At which biaxial strain in the (110) plane does the density of Ca2AuAs (Heusler) reach 5.836 g/cm³, within 0.020 g/cm³? We answer this with calculations using PBE in CP2K. Runs are available at -3, -1.5, 0, +1.5 and +3 % and at no other settings.

We start at 0 % and get 6.053 g/cm³.
The result is too high, and stretching a crystal usually lowers its density. Following that, we choose +3 % for the next run and obtain 5.827 g/cm³.
That is within the tolerance, and no further runs are needed.
If we interpolate between our runs, the setting that gives exactly 5.836 g/cm³ is about +2.88 %.